**Which of the crystals that contain cadmium has the wanted formation energy**

The aim is to find, among 12 crystals that contain cadmium, one with a formation energy of -0.3182 eV/atom, within a tolerance of 0.0500 eV/atom. The calculations use PBE in VASP and are done one candidate at a time.

The table below gives the mean atomic mass of every candidate, which is known beforehand.

| candidate | structure | mean atomic mass (u) |
|---|---|---|
| ZnCd5Se6 | R3 | 91.8 |
| Zn3CdO4 | P-4m2 | 46.6 |
| CdFe3O4 | Fmmm | 43.0 |
| Zn2CdO3 | C2 | 48.5 |
| MgZn2CdO4 | P3m1 | 41.4 |
| Cd2Hg2Te3Se | Cm | 136.0 |
| NaGa2Cd | Heusler | 68.7 |
| Zn3Cd2TeSe4 | Imm2 | 86.4 |
| Cd5Te2S3 | I-4m2 | 91.3 |
| HfCd2SnO6 | R3 | 61.8 |
| Rb2HfCdTe4 | P-6m2 | 121.5 |
| Cd4Hg4Te3Se4S | Imm2 | 123.9 |

For crystals that contain cadmium, earlier results suggest that a higher mean atomic mass usually comes with a higher formation energy, and the search follows this.

Starting with ZnCd5Se6, we obtain -0.6290 eV/atom.

Since the value falls short of the target, Rb2HfCdTe4 was taken next because of its higher mean atomic mass of 121.5 u. The result is -0.5370 eV/atom.

Too low. Moving to a higher mean atomic mass, the search takes Cd2Hg2Te3Se, at 136.0 u, which returns -0.3251 eV/atom.

The search therefore ends with this crystal.